Our target is a density of 3.50 g/cm³ for LiNbS3 (R3c), within 0.01 g/cm³. We vary the biaxial strain in the (0001) plane and calculate each setting with PET-MAD-S 1.6 in UPET. At present the workflow accepts just the settings -4.5, -3, -1.5 and 0 %.

We start at 0 % and get 3.36 g/cm³. The last run leaves the value too low. It is known that stretching a crystal usually lowers its density. Accordingly, the next run takes -3 %, giving 3.50 g/cm³. The value is close enough to 3.50 g/cm³, so no further runs follow.